Which of 13 crystals of space group P-4m2 has a volume per atom of 27.69 Å³, within 0.60 Å³? We calculate the volume per atom one candidate at a time with PBE in the unnamed plane-wave code. The following table gives the known mean atomic mass of each candidate.

| candidate | mean atomic mass (u) |
|---|---|
| Hf2AuSb3 | 153 |
| GaIn3As4 | 89 |
| AlGa5Sb6 | 92 |
| Ga3InAs4 | 78 |
| Si3GeO8 | 24 |
| MgZn3Te4 | 91 |
| Al5BAs6 | 50 |
| BeTe6 | 111 |
| GaAl3N4 | 26 |
| Si2GeSn | 62 |
| Mg3ZnS4 | 33 |
| CdF2 | 50 |
| Ga5InAs6 | 76 |

Among crystals of space group P-4m2, a higher mean atomic mass has mostly gone with a larger volume per atom in earlier results. We use that to guide the choice. Our first calculation is for Si3GeO8 and gives 18.24 Å³. That is too low, so a crystal with a higher mean atomic mass is next: Ga5InAs6, whose mean atomic mass is 76 u. It gives 24.66 Å³. Drawing a straight line through the last two points, the target should sit at a mean atomic mass near 101 u. The closest remaining candidate is AlGa5Sb6 at 92 u, which gives 30.03 Å³. Following a straight line through the two latest results, we aim for a mean atomic mass of about 85 u. That points to GaIn3As4 (89 u), which gives 28.08 Å³. This is the crystal we were looking for, so the search stops here.